The aim here is to find the pressure at which the mean nearest-neighbour distance of SrHfO3 (cubic perovskite) reaches 2.2385 Å, within 0.0020 Å. The calculations use PBE in SIESTA. Only the settings 0, 2, 4 and 8 GPa were available for the calculations.

The first run, at 4 GPa, gives 2.2298 Å.

The value so far is too low. Since pressure usually brings the atoms closer together, the next setting should lie on the side that corrects this, so we try 2 GPa, which gives 2.2383 Å.

With this result inside the tolerance, we can stop the search.